The task is to find out at which strain along [010] under uniaxial stress the density of Ga4AsP3 (Cm) equals 4.51 g/cm³, within 0.01 g/cm³, using calculations with PET-OMAD-S in UPET 0.3.1. For this question, the runs are limited to -3, -1.5, 0, +1.5 and +3 %. Other settings cannot be computed here.

The calculation at 0 % comes first and gives 4.48 g/cm³.

So far the value is too low. Here some physics helps: stretching a crystal usually lowers its density. Following that, we try -1.5 % and get 4.51 g/cm³.

That is close enough to the target of 4.51 g/cm³, so the search stops here after two runs.